Which of 10 crystals of space group P2/m has a density of 9.29 g/cm³, within 0.20 g/cm³? The density was calculated for one candidate at a time with PBEsol in VASP. Each candidate is listed below together with its known mean atomic mass.

| candidate | mean atomic mass (u) |
|---|---|
| TaNb7N8 | 59.0 |
| GeSnTe2 | 111.6 |
| FeCo5 | 58.4 |
| SrTiZn4Sb4 | 88.4 |
| Co2RhRu | 80.5 |
| ScGaSeS2 | 51.6 |
| Hf3WO8 | 70.6 |
| HfTi2N3 | 52.7 |
| Sc5InN6 | 35.3 |
| Co2PdRuSi8 | 45.8 |

For crystals of space group P2/m, earlier results indicate that the density is mostly higher where the mean atomic mass is higher. The choice of candidates follows this tendency. For Hf3WO8, the first candidate, the calculated density is 9.69 g/cm³. To lower the result, a candidate with a lower mean atomic mass is needed. TaNb7N8, at 59.0 u, gives 9.32 g/cm³. Since the value is within the tolerance, this crystal is identified as the one sought, and no further candidates need to be examined.